The pressure is varied until the calculated lattice parameter b of Si3GeC4 (Pmm2) comes within 0.0010 Å of 2.8067 Å. All runs use LDA in CP2K. The setting can take only the values 0, 1, 2 and 4 GPa, and no others are available for calculation.

Starting at 1 GPa, the calculation gives 2.8001 Å. At this stage the result was too low. It is known that pressure usually shortens the lattice parameters. Accordingly, the search moved to 0 GPa, where the calculated value was 2.8069 Å. This result lies within the tolerance, and the search ended. Interpolation between the runs places exactly 2.8067 Å at about 0.03 GPa.